**Crystals that contain antimony: screening by minimum direct gap**

Which of 8 crystals that contain antimony has a minimum direct gap of 3.9 eV, within 0.1 eV? Candidates are calculated one at a time with PW91 in ABINIT. For the structures, a prior PBEsol relaxation was used.

The mean atomic mass of each candidate is already known and is listed below.

```
candidate    structure  mean atomic mass (u)
Al3GaSb4          P3m1                 79.71
KSbO3              R-3                 41.77
InAlSb2            R3m                 96.33
K2NbSbO6         Fm-3m                 38.89
Al2GaSb3          P3m1                 81.49
Li7SbO6             R3                 19.02
Al2Ga3Sb4As       Imm2                 82.51
KSbO3            Fd-3m                 41.77
```

Previous data on crystals that contain antimony link a higher mean atomic mass to a smaller minimum direct gap in most cases, and that steers which candidate comes next.

Al2GaSb3 is calculated first and gives 0.5 eV. Below target, so the next pick is Li7SbO6, whose mean atomic mass, 19.02 u, is lower. Result: 3.9 eV. That matches the target within tolerance, and the search ends with this crystal.